Of 11 crystals of space group Pm-3m that contain oxygen, one is sought whose Young's modulus comes to 174.48 GPa, within 4.00 GPa. Each candidate is calculated in turn with MACE-MPA-0 in MACE. Earlier calculations give the volume per atom of each candidate:

```
candidate  volume per atom (Å³)
Ti4O                      13.84
Na3IO                     21.52
MnZn3O4                   10.59
Zn3CdO4                   11.18
Mg3CuO4                    9.59
Ca3SnO                    23.09
Ba4Se3O                   34.12
Sr3SnO                    27.49
Eu3CdO4                   15.79
Cd4SO3                    15.33
Hf4O                      17.96
```

Earlier results for crystals of space group Pm-3m that contain oxygen show that those with a larger volume per atom mostly have a lower Young's modulus. This guides the choice among the candidates.

For the first candidate, Zn3CdO4, the Young's modulus comes out as 141.94 GPa. The value is too low. With a smaller volume per atom of 9.59 Å³, Mg3CuO4 is next and gives 244.43 GPa. Drawing a straight line through the last two results gives a volume per atom of about 10.68 Å³. MnZn3O4, with 10.59 Å³, lies nearest and yields 143.88 GPa. No untried candidate has a volume per atom between 9.59 Å³ and 10.59 Å³, the range in which the results and the search rule place the wanted crystal. The search therefore stops without a find. Of the crystals computed, MnZn3O4 came closest, at 143.88 GPa.